The thickness of a film with (11-20) faces is sought at which ZnTe (wurtzite) has an ionisation energy of 5.75 eV, with a tolerance of 0.02 eV. Calculations with HSE06@PBE in GPAW decide the question. Structures: relaxed with PBEsol prior to these calculations. The set of permitted settings is restricted to 4.3, 6.4, 8.6 and 10.7 Å.

Run 1: at 6.4 Å, result 5.94 eV.

Too high. With one point the direction is undetermined, so the next run is at 10.7 Å: 5.75 eV.

The tolerance is met, and no further runs are needed. The search took two runs.